To find which of 12 crystals of space group P3m1 reaches a Fermi velocity of 4.96 ×10⁵ m/s within 0.10 ×10⁵ m/s, the candidates are calculated one by one with PBEsol in GPAW. Relaxed structures were taken from a prior step with PBE. Each candidate's mean atomic mass is known in advance, as the following table shows.

| candidate | mean atomic mass (u) |
|---|---|
| TiSiSnC | 51.67 |
| HfSiSnC | 84.32 |
| GaInAsN | 68.37 |
| TaMoN2 | 76.23 |
| CdSnN2 | 64.78 |
| MnGeN2 | 38.90 |
| NbVN2 | 42.97 |
| TiInAs2 | 78.13 |
| InCuSn | 99.03 |
| NaPdPtSb | 111.56 |
| Hf2GeSn | 137.08 |
| MnNiPI | 67.88 |

The choice of the next candidate draws on earlier results for crystals of space group P3m1: there, a higher mean atomic mass mostly accompanies a higher Fermi velocity.

The first candidate is NbVN2, with a Fermi velocity of 2.61 ×10⁵ m/s. Since the value is too low, a crystal with a higher mean atomic mass is chosen next. This is GaInAsN, with 68.37 u, and it gives 4.06 ×10⁵ m/s. The last two results, joined by a straight line, point to a mean atomic mass of about 84.14 u. With 84.32 u, HfSiSnC comes closest of the remaining candidates. Its result is 2.84 ×10⁵ m/s. With HfSiSnC, the result departs from the target rather than approaching it, so mean atomic mass does not account for everything. The search proceeds. Next comes NaPdPtSb, chosen for its higher mean atomic mass of 111.56 u because the last result was too low, and it yields 5.02 ×10⁵ m/s. With this result inside the tolerance, the search among crystals ends after four runs.